The question for Nb8CN7 (C2/m) is which strain along [100] under uniaxial stress gives a volume per atom of 10.470 Å³ within 0.005 Å³. Runs with PET-OMAD-S in UPET 0.3.1 settle it. Only the settings -1, -0.5, 0, +0.5 and +1 % can be computed, and the search is restricted to them.

A first run at 0 % yields 10.496 Å³. Setting -0.5 % is tried next and gives 10.471 Å³. The choice follows from the last result being too high, since stretching a crystal usually gives it more volume. With this, the target is met and the search is complete.